This search looks for the shear strain between [001] and [110] that brings the mean nearest-neighbour distance of Ni6PdPt (P4/mmm) to 2.563 Å within 0.002 Å. All runs use PET-OMat-S in UPET 0.3.1. We can run the calculations at 0, +1.12, +2.25 and +3.38 %, and at no other settings.

The search begins at 0 %, which gives 2.572 Å. Starting from an end setting gave a result that is too high. The search therefore proceeds in the one direction left open, to +2.25 %, where the result is 2.552 Å. A straight line through the last two runs reaches the target at about +1.0 %. The nearest available setting is +1.12 %, which gives 2.562 Å. Being within the tolerance, this result concludes the search.